**Au3Pd (Cu3Au type): finding the strain along [001] under uniaxial stress that gives the wanted transverse strain**

This entry records a search over strain along [001] under uniaxial stress for Au3Pd (Cu3Au type). The target is a transverse strain of -1.298 %, within 0.100 %, and each run is a PBEsol calculation in VASP 6.6.1. The available runs cover -3, -1.5, +1.5 and +3 % and nothing in between.

My first calculation is at -1.5 %. It gives 0.690 %. At this point the value was too high, and it is known that a crystal that is stretched in one direction usually shrinks across it. Following that, I tried +1.5 %, which gave -0.662 %. A linear estimate gives about +2.9 %. The nearest available setting is +3 %, and there the value is -1.291 %. This result meets the target within the tolerance, and three runs were enough.

All runs described above are listed below in the order I made them.

```
strain (%)	transverse strain (%)
-1.5	0.690
1.5	-0.662
3	-1.291
```